### A computational search of films that contain oxygen for a specified ionisation energy

We search 9 films that contain oxygen for one with an ionisation energy of 7.31 eV to within 0.10 eV, computing each candidate in turn with HSE06@PBE in GPAW. All structures had been relaxed with PBEsol prior to these calculations. Previous calculations provide the following values of band gap for the candidates:

```
candidate         crystal structure                     film  band gap (eV)
TeO2(010)                P2_12_12_1                    7.4 Å          4.415
Zr5Se2O8(101)                     –  15 Å, Se at the surface          2.423
CaLi2GeO4(100)                I-42m                   10.3 Å          5.343
HfGeO4(100)                    Cmmm                    6.5 Å          3.406
HfO2(001)                    rutile                    9.6 Å          5.566
MgWO4(001)                     P2/c                    4.9 Å          6.318
MgCd2O3(11-20)                 P3m1                    6.9 Å          2.356
Ca3Mo3Se4O8(001)                  –   8 Å, Se at the surface          2.079
GaBiO3(11-20)                   R3c                   11.0 Å          3.576
```

Earlier results for films that contain oxygen show that a larger band gap mostly goes with a higher ionisation energy, which guides the choice of candidates.

The first candidate is CaLi2GeO4(100), with an ionisation energy of 8.37 eV.

This is too high, so a crystal with a smaller band gap follows: GaBiO3(11-20), with 3.576 eV. It gives 7.33 eV.

After two runs, this crystal is identified as the one sought.